This example shows how to search 10 crystals that contain bismuth for a formation energy of −0.6449 eV/atom, to within 0.0700 eV/atom, by calculating the formation energy of one candidate at a time with PBEsol in VASP.

For every candidate we already know the mean atomic mass, as shown in the following table.

```json
[
  {"candidate": "In4Bi3Sb", "structure": "I4mm", "mean atomic mass (u)": 151.0},
  {"candidate": "ScAl2BiO6", "structure": "P2_1/c", "mean atomic mass (u)": 40.4},
  {"candidate": "BiSbTe4", "structure": "P-6m2", "mean atomic mass (u)": 140.2},
  {"candidate": "AlNiBi2O6", "structure": "R3", "mean atomic mass (u)": 60.0},
  {"candidate": "AgAu2Bi", "structure": "P-6m2", "mean atomic mass (u)": 177.7},
  {"candidate": "Al2InBi3", "structure": "P3m1", "mean atomic mass (u)": 132.6},
  {"candidate": "CaMnBi2", "structure": "I4/mmm", "mean atomic mass (u)": 128.2},
  {"candidate": "LaLuBiAs", "structure": "R3m", "mean atomic mass (u)": 149.4},
  {"candidate": "Ni3Sn2BiSb", "structure": "Cm", "mean atomic mass (u)": 106.3},
  {"candidate": "ScAlBiN3", "structure": "P3m1", "mean atomic mass (u)": 53.8}
]
```

We can use earlier results for crystals that contain bismuth here: those with a higher mean atomic mass mostly have a higher formation energy, so this guides the choice.

Our first calculation is for AgAu2Bi, and it gives 0.0803 eV/atom.

Too high. Following the rule of thumb, we move to a lower mean atomic mass and try BiSbTe4 (140.2 u), which gives 0.0453 eV/atom.

We are above the target, so we go to Ni3Sn2BiSb, whose mean atomic mass is lower at 106.3 u. This gives −0.1962 eV/atom.

A straight line through the last two results puts the target at a mean atomic mass of about 43.3 u. Of the crystals left, ScAl2BiO6 comes nearest, with 40.4 u, and it gives −2.5737 eV/atom.

That is too low, so we pick a crystal with a higher mean atomic mass: AlNiBi2O6, whose mean atomic mass is 60.0 u. It gives −1.5751 eV/atom.

It is worth pausing to see why we stop here. The guiding rule, together with what we have calculated, tells us that mean atomic mass ought to lie between 60.0 u and 106.3 u. When we check the remaining candidates, none of them does. The best result we obtained was for Ni3Sn2BiSb, at −0.1962 eV/atom, after five runs in all.